**Finding a wanted band gap among crystals that contain zinc**

Which of 12 crystals that contain zinc has a band gap of 2.381 eV, within 0.100 eV? Each candidate is calculated in turn. The calculations use LDA in GPAW. The geometries were not relaxed in these runs. They had been relaxed with PBE before. Each candidate's mean atomic mass is given in the following table.

| candidate | mean atomic mass (u) |
|---|---|
| Mg2ZnO3 (Cmc2_1) | 27.00 |
| Zn2SeS (R3m) | 60.45 |
| ZnBe3Se3S (R3m) | 45.17 |
| Zn2Cd3Te2Se2S (Cm) | 91.32 |
| HfZn2SnO6 (R3) | 52.40 |
| Mn3ZnCd2Te6 (P312) | 101.72 |
| BaSr7Zn4S12 (Pm) | 58.20 |
| ZnIn4CdO8 (F-43m) | 54.65 |
| ZnSnO2 (P3m1) | 54.02 |
| Zn3SeS2 (P3m1) | 56.54 |
| ZnHg3Se3S (R3m) | 117.02 |
| MgZn3O4 (I-42m) | 35.56 |

Among crystals that contain zinc, a higher mean atomic mass mostly goes with a smaller band gap. Earlier results show this. The choice of candidate follows from it. The opening candidate is Mn3ZnCd2Te6, with a result of 0.000 eV. The result is below the target. So a crystal with a lower mean atomic mass comes next: MgZn3O4, at 35.56 u. It yields 1.218 eV. The result is too low. Next comes Mg2ZnO3, with a lower mean atomic mass of 27.00 u. Its value is 2.420 eV. This is the crystal sought. The search is complete.